Which of 14 films that contain zinc has a surface energy of 2.08 J/m², to within 0.05 J/m²? The surface energy is calculated for one candidate after another with PET-MAD-S 1.6+D3(BJ) in UPET. Earlier calculations already provide mean nearest-neighbour distance for all candidates, summarised in this table.

| candidate | crystal structure | film | mean nearest-neighbour distance (Å) |
|---|---|---|---|
| Zn4CdSe5(11-20) | R3m | 6.1 Å | 2.42 |
| ZnCdSeS(010) | Pmc2_1 | 14.1 Å | 2.40 |
| ZnCdSb3I(010) | Cc | 5.0 Å | 2.71 |
| ZnCd2Te3(010) | Imm2 | 6.7 Å | 2.69 |
| ZnCdTe2(100) | Pmn2_1 | 9.0 Å | 2.64 |
| ZnGeN2(100) | Pna2_1 | 8.2 Å | 1.83 |
| Zn4CdSe4S(100) | Imm2 | 6.0 Å | 2.37 |
| MgZn3Hg2O6(100) | C2 | 5.1 Å | 1.90 |
| Sr4MgZnN4(100) | Cmmm | 10.8 Å | 2.15 |
| Zn3Se2S(11-20) | P3m1 | 4.0 Å | 2.31 |
| MgZnF4(010) | Cmmm | 13.5 Å | 1.96 |
| MgZn4SeS4(11-20) | R3m | 3.9 Å | 2.27 |
| ZnTe(110) | zinc blende | 15.3 Å | 2.60 |
| MgZnO2(11-20) | P3m1 | 4.9 Å | 1.90 |

For films that contain zinc, earlier results indicate that surface energy mostly falls where mean nearest-neighbour distance is larger. The search uses this to pick candidates.

Starting with MgZn4SeS4(11-20), the calculation gives 0.54 J/m². The value lies below the target. A candidate with a smaller mean nearest-neighbour distance is needed. MgZn3Hg2O6(100), at 1.90 Å, gives 0.85 J/m². Since the result is too low, ZnGeN2(100) is chosen next for its smaller mean nearest-neighbour distance of 1.83 Å, and it gives 2.05 J/m². Here the result is within the tolerance around the target 2.08 J/m², so this is the crystal sought.